### MnCdTe2 (P-3m1): finding the thickness of a film with (10-10) faces that gives the wanted maximum atomic spin moment

At which thickness of a film with (10-10) faces does the maximum atomic spin moment of MnCdTe2 (P-3m1) reach 4.038 μB, within 0.005 μB? I answered this with PBE calculations in GPAW 26.7.0. The only settings available for runs are 3.7, 7.3, 11 and 14.7 Å.

I started at 3.7 Å, which gives 4.014 μB.

The next run uses 7.3 Å and gives 4.035 μB. I chose it because the first run, made at the extreme setting, gave a result that was too low, so only settings on one side were left. That is within the tolerance, so the search ends here.